Using GPAW and PBE, we look for the biaxial strain in its plane at which the calculated electron affinity of SiGe2P3 (single layer) equals 4.117 eV, allowing a deviation of 0.020 eV. Keep in mind that runs are available only at 0, +1.5, +3 and +4.5 %, so the answer has to be one of these values.

Our first run is at +4.5 %, and it comes out at 4.410 eV. Since the first run already sat at an end of the range and came out too high, the search can only move the other way. +3 % gives 4.269 eV. A straight line through the last two runs reaches the target at about +1.4 %. The nearest available setting is +1.5 %, and it gives 4.127 eV. This lies within the tolerance of the target, so the search ends here.